In this example we had 10 crystals that contain lanthanum and wanted to find one with a formation energy of -2.9168 eV/atom, within 0.1000 eV/atom. We calculated the formation energy with PBEsol in Quantum ESPRESSO, one candidate at a time.

The following table shows the volume per atom for each candidate, taken from earlier calculations.

```
candidate	volume per atom (Å³)
KLaZr2O6 (Pmm2)	14.017
LaAlP2 (P3m1)	26.998
La2Y2Sc3AlO12 (P-4)	11.988
La2MgTiO6 (P2_1/c)	12.068
La2O3 (P6/mmm)	22.292
LaNiPd4 (Cmmm)	17.131
LaAl2BiO6 (I-42m)	10.710
LiLaCu2P2 (P-3m1)	15.601
Ba2LaNbO6 (C2/m)	15.910
NaLaCd4P4 (P2/m)	22.303
```

Our choice was guided by earlier results for crystals that contain lanthanum. In those, a larger volume per atom had mostly come with a higher formation energy.

We started with NaLaCd4P4. Its formation energy was -0.4863 eV/atom. The result was above the target. We therefore picked La2Y2Sc3AlO12, with a smaller volume per atom of 11.988 Å³, and got -3.4873 eV/atom. The last two results defined a straight line, which met the target at a volume per atom of about 13.949 Å³. We chose KLaZr2O6 (14.017 Å³) as the closest match and obtained -3.2864 eV/atom. A straight line through the last two results gave about 17.750 Å³ for the volume per atom we needed. The closest candidate still available was LaNiPd4, at 17.131 Å³, and it gave -0.4957 eV/atom. A straight line through the last two results put the target at a volume per atom of about 14.429 Å³. Of the candidates left, LiLaCu2P2 came nearest (15.601 Å³), and it gave -0.8579 eV/atom. At this point the search stopped without a match. Based on the results so far and the rule that guided the search, the crystal we wanted should have had a volume per atom between 14.017 Å³ and 15.601 Å³, but none of the untried candidates fell in that range. The closest result came from KLaZr2O6, with -3.2864 eV/atom.